Among 9 crystals of the Cu3Au type, I look for one whose bulk modulus is 32.3 GPa within 7.0 GPa. Each candidate gets its own optB88-vdW calculation in SIESTA. The table gives the volume per atom of each candidate, taken from earlier calculations.

```
candidate  volume per atom (Å³)
YPb3                       29.6
Pt3Sn                      17.0
SrPb3                      32.4
Pt3Pb                      17.9
MnPt3                      15.2
CoAg3                      16.3
CoPt3                      14.7
Al3Co                      13.8
Al3Rh                      14.8
```

In earlier results for crystals of the Cu3Au type, the bulk modulus mostly went down when the volume per atom went up. This guides the search.

1. The first candidate is Pt3Sn, with a bulk modulus of 198.7 GPa.
2. Too high, so I move to a larger volume per atom and pick SrPb3 (32.4 Å³). The result is 35.8 GPa.

With this crystal the search is complete after two runs.